### Crystals of space group P4/mmm: selection by elastic constant C12

Which of 10 crystals of space group P4/mmm has an elastic constant C12 of 83 GPa, within 3 GPa? To answer this, the elastic constant C12 is calculated for one candidate at a time with PBE in the unnamed code.

For each candidate, the volume per atom is known from earlier calculations and is given here.

| candidate | volume per atom (Å³) |
|---|---|
| Hf2CN | 12.167 |
| TiAu2MoO6 | 12.118 |
| KLaZr2O6 | 14.345 |
| ZnSnPF | 19.580 |
| GaFe2Co | 12.027 |
| Ba2TiTaO6 | 13.556 |
| Na2TiMoO6 | 11.740 |
| BaSnSO2 | 18.495 |
| Ti2MnCo | 13.109 |
| NiAg | 14.256 |

Previous results show a trend within crystals of space group P4/mmm: a larger volume per atom mostly goes with a lower elastic constant C12. The search uses this to choose.

The search starts with Hf2CN, whose elastic constant C12 is found to be 147 GPa. Too high a result leads to KLaZr2O6, a candidate with a larger volume per atom (14.345 Å³). The calculation gives 68 GPa. A linear estimate puts the target at a volume per atom of about 13.931 Å³. Of the remaining crystals, NiAg is nearest, at 14.256 Å³, and it yields 85 GPa. This crystal is therefore the one sought, and the search ends.